This section describes a search among 12 crystals that contain copper for a longitudinal speed of sound of 5.57 km/s, allowing 0.07 km/s. Candidates are calculated one at a time with PET-OMAD-S in UPET.

The table below gives the mean atomic mass of each candidate, which is known beforehand.

| candidate | structure | mean atomic mass (u) |
|---|---|---|
| ScCu2Si2 | I4/mmm | 46 |
| AlInCu2Se4 | I-4 | 73 |
| Sr2CuO3 | Immm | 48 |
| MgCu3 | R-3m | 54 |
| Y3Mg3CuAg2 | Amm2 | 69 |
| Cu2SnS3 | Cm | 57 |
| ZrTaCu2 | P-6m2 | 100 |
| AlCuPt | Imm2 | 95 |
| Cu5Pt | P2/m | 85 |
| Al2Cu | Cmcm | 39 |
| CuGe2As3 | Cc | 72 |
| ZnCu2PbS4 | Pmn2_1 | 66 |

To guide the choice, we rely on earlier results for crystals that contain copper: in these, a higher mean atomic mass is mostly found together with a lower longitudinal speed of sound.

For AlInCu2Se4, the first candidate, the calculation yields 4.21 km/s. We are below the target, so a crystal with a lower mean atomic mass comes next. For Al2Cu, with 39 u, the value is 5.56 km/s. This value lies within the tolerance of the target, so this crystal is the one we were looking for.